# Tuning the band gap of GeTe (R3m) by biaxial strain in the (0001) plane

The band gap of GeTe (R3m) is to reach 0.387 eV, within 0.010 eV, by choice of the biaxial strain in the (0001) plane. Runs use PBE in GPAW 26.7.0. Geometries come from a prior relaxation with r2SCAN. Runs are possible only at the following settings: -1.6, -0.8, 0, +0.8 and +1.6 %.

At 0 % the result is 0.507 eV. This is too high, and one run does not show which way to go. A second run at −1.6 % gives 0.388 eV. The result is within the tolerance, and the search stops.